### Si3Ge (P-4m2) and the biaxial strain in the (100) plane needed for a target band gap

This search asks which biaxial strain in the (100) plane gives Si3Ge (P-4m2) a band gap of 0.79 eV, to within 0.01 eV. Each step is an HSE06 calculation in VASP. A prior relaxation with PBEsol fixes the crystal structures used here. Each candidate setting must come from this list: 0, +1.2, +2.4 and +3.6 %.

We start at 0 % and obtain 0.96 eV. The search starts at an extreme setting, and the value there is too high. That leaves only one direction to go. Setting +1.2 % comes next and yields 0.87 eV. A straight line through the last two runs reaches the target at about +2.3 %. The nearest available setting is +2.4 %, and it gives 0.78 eV. That is within the tolerance, so the search stops here.